The workflow calculates the band gap of 13 crystals of space group R3m that contain selenium, one at a time. It stops when a result lies within 0.060 eV of 1.475 eV. The calculations use HSE03 in VASP. The structures used here come from a prior relaxation with PBEsol.

The mean atomic mass of every candidate is already known and is listed below.

| candidate | mean atomic mass (u) |
|---|---|
| ZnCdTeSe | 96.09 |
| HgPbTeSe | 153.59 |
| Be3CdSeS3 | 39.32 |
| Mg2TeSe | 63.80 |
| CdPbSeS | 107.66 |
| MgPbTeSe | 109.52 |
| Zn4HgTe2Se3 | 95.42 |
| CdHgSeS | 106.01 |
| ZnCdSe2 | 83.93 |
| Cd2TeSe | 107.85 |
| Hg2TeSe | 151.94 |
| Zn2TeSe | 84.33 |
| GeSnTeSe | 99.48 |

The choice of candidates is guided by earlier results for crystals of space group R3m that contain selenium. In these, the band gap is mostly smaller when the mean atomic mass is higher.

The search begins with HgPbTeSe, which gives a band gap of 0.000 eV. The result lies below the target. The search moves to a lower mean atomic mass. The next candidate is Zn4HgTe2Se3, with 95.42 u. It yields 0.270 eV. Since the value is too low, the next crystal needs a lower mean atomic mass. Be3CdSeS3 has a mean atomic mass of 39.32 u. Its calculated value is 1.447 eV. This is the crystal the search was looking for. It was found after three runs.